Finding the pressure that gives ZnTe (zinc blende) the wanted elastic constant C12

This search concerns ZnTe (zinc blende). We want the pressure at which its elastic constant C12 is 50.5 GPa, within 0.4 GPa. All runs use PBEsol in Quantum ESPRESSO 7.5. You can run the calculation at 0, 0.5, 1, 1.5 and 2 GPa, but at no other setting.

We start at 0 GPa. The result is 41.6 GPa. Our first run took an end setting. The value came out too low. So we can only move in one direction. We try 0.5 GPa and get 43.9 GPa. A straight line through the last two points crosses the target near 1.93 GPa. The closest setting we can run is 2 GPa. It gives 50.4 GPa. That meets the target of 50.5 GPa. No more runs are needed.